Among 12 crystals with the cubic Laves structure, one with an elastic constant C11 of 180.3 GPa, within 6.0 GPa, is sought. Candidates are calculated one at a time with PET-OMat-S in UPET.

For each candidate, the volume per atom is known from earlier calculations:

<table>
<tr><th>candidate</th><th>volume per atom (Å³)</th></tr>
<tr><td>ThOs2</td><td>19.26</td></tr>
<tr><td>HfNi2</td><td>13.70</td></tr>
<tr><td>CaPd2</td><td>19.32</td></tr>
<tr><td>LaAl2</td><td>22.58</td></tr>
<tr><td>ScNi2</td><td>13.65</td></tr>
<tr><td>TaZn2</td><td>14.97</td></tr>
<tr><td>CaIr2</td><td>18.12</td></tr>
<tr><td>HfCo2</td><td>13.46</td></tr>
<tr><td>Co2Mo</td><td>11.97</td></tr>
<tr><td>NaCu2</td><td>15.67</td></tr>
<tr><td>NaNi2</td><td>14.07</td></tr>
<tr><td>Au2Bi</td><td>21.97</td></tr>
</table>

Earlier results for crystals with the cubic Laves structure show that those with a larger volume per atom mostly have lower values of elastic constant C11. This guides the choice. For NaCu2, the first candidate, the elastic constant C11 is 91.8 GPa. Too low. Moving to a smaller volume per atom, the next candidate is Co2Mo (11.97 Å³), which yields 363.8 GPa. A straight line through the last two results puts the target at a volume per atom of about 14.47 Å³. Of the crystals left, NaNi2 comes nearest (14.07 Å³), and it gives 144.0 GPa. Through the last two results, a straight line meets the target near a volume per atom of 13.72 Å³. HfNi2, with 13.70 Å³, is closest of those left and gives 248.3 GPa. For a target of 180.3 GPa, the search rule and the results so far narrow the volume per atom to between 13.70 Å³ and 14.07 Å³. No untried candidate lies in this interval, so the search stops here. The closest result remains 144.0 GPa, for NaNi2.